The task is to determine the number of layers at which the electron affinity of SnO (Pmn2_1) reaches 2.760 eV, within 0.020 eV. This is addressed by calculations with HSEsol in VASP. The crystal structures used here had previously been relaxed with rVV10. Only the following settings can be evaluated: 1, 2, 3 and 4 layers.

At 3 layers, the initial run gives 3.072 eV. The value is too high, and one run alone does not indicate the direction of change. A second run at 2 layers gives 2.957 eV. Moving in the same direction, a run is made at 1 layer, since the previous step fell short. It gives 2.748 eV. This satisfies the tolerance, and the search is concluded.